## Finding the share of S replaced by Se at which ZrS2 (single layer) has a given lattice parameter a

Find the share of S replaced by Se for which the lattice parameter a of ZrS2 (single layer) equals 3.79 Å, within 0.01 Å. The calculations use PET-OMat-S and run in UPET 0.3.1. A calculation is possible at 0, 25, 50, 75 and 100 %, but at no other setting.

The first setting is 75 %. The value there is 3.76 Å. Too low. With one point we cannot tell which way to move. So we try 50 %. The result is 3.74 Å. The direction was wrong. A run on the other side, at 100 %, gives 3.79 Å. This value is close enough to the target of 3.79 Å. The search stops here.